### TaW2MoS8 (Pmm2): finding the strain along [100] under uniaxial stress that gives the wanted density

The task is to find the strain along [100] under uniaxial stress that brings the density of TaW2MoS8 (Pmm2) to 6.94 g/cm³, within 0.01 g/cm³. Calculations with rev-vdW-DF2 in VASP answer it. We restrict the search to -3, -2, -1 and 0 %, since the setup allows runs at these settings only.

The first result is 6.85 g/cm³, at 0 %. The current value is too low, and stretching a crystal usually lowers its density. The next run therefore uses -1 % and returns 6.90 g/cm³. A straight line through the last two runs reaches the target at about -1.8 %. The nearest available setting is -2 %, and it gives 6.94 g/cm³. The result matches 6.94 g/cm³ within the tolerance, and the search stops after three runs.